I wanted to find the biaxial strain in the (0001) plane at which V2GaC (P6_3/mmc) has a density of 6.375 g/cm³, give or take 0.010 g/cm³, and used r2SCAN+D3(BJ)-ATM+SOC in the unnamed plane-wave code to get there. My runs are limited to -1, 0, +1 and +2 %, with nothing in between.

I started at 0 % and got 6.533 g/cm³. The current value is too high. I went to +1 % because stretching a crystal usually lowers its density, and that run returned 6.455 g/cm³. From a linear estimate on the last two runs, the target should be at about +2.0 %. I went with +2 %, the nearest option, and it gives 6.379 g/cm³. Since this is within the tolerance, I ended the search here.